Searching crystals of space group P6_3/mmc for a given band gap

Using r2SCAN calculations in GPAW, one crystal at a time, we look among 10 crystals of space group P6_3/mmc for a band gap of 2.31 eV, within 0.07 eV. The calculations were done on structures relaxed beforehand with a separate method, rev-vdW-DF2.

We begin with the mean atomic mass, already known for each candidate and collected in the table.

```
candidate  mean atomic mass (u)
GeC                       42.32
MoS2                      53.36
GaN                       41.87
SiC                       20.05
BSb                       66.28
VTe2                     102.05
MnTe2                    103.38
AlN                       20.49
TiS2                      37.33
SnC                       65.36
```

Earlier results for crystals of space group P6_3/mmc show that mean atomic mass and band gap mostly move in opposite directions, so that a higher mean atomic mass tends to go with a smaller value of band gap. We use this to guide the choice among the candidates.

For MnTe2, our first candidate, the result is 0.00 eV.

Since the result is too low, we choose AlN, whose mean atomic mass of 20.49 u is lower. The calculation gives 2.34 eV.

This is the crystal we were looking for, and it took two runs to find it.